Here we search for the biaxial strain in the (0001) plane that gives MnSbO3 (R3m) a density of 5.894 g/cm³, with a tolerance of 0.010 g/cm³, by running MACE-MPA-0 calculations in MACE. Runs are available at -3, -2, -1 and 0 % and at no other settings.

A first calculation at 0 % yields 5.625 g/cm³. It helps to recall that stretching a crystal usually lowers its density. With the value too low, this points us toward −1 %, which gives 5.713 g/cm³. Drawing a straight line through the last two results, we expect the target near −3.1 %. We run at −3 %, the closest setting we can use, and get 5.888 g/cm³. That is within the tolerance, and no further runs are needed.

It helps to collect all the runs in one place, so the table below gives them in the order they were made.

```
strain (%),density (g/cm³)
0,5.625
-1,5.713
-3,5.888
```